**Dependence of the density of Ni7Au (P4/mmm) on biaxial strain in the (001) plane**

For Ni7Au (P4/mmm), the biaxial strain in the (001) plane is sought at which the density comes to 10.93 g/cm³, with a tolerance of 0.02 g/cm³. The runs are PBE calculations performed in VASP. Runs can be performed at -4.5, -3, -1.5 and 0 % and at no other settings.

At 0 %, the first calculation yields 10.68 g/cm³. The current value is too low. It is known that stretching a crystal usually lowers its density. The search therefore moves to -3 %, which yields 10.93 g/cm³. With this result inside the tolerance, the search ends.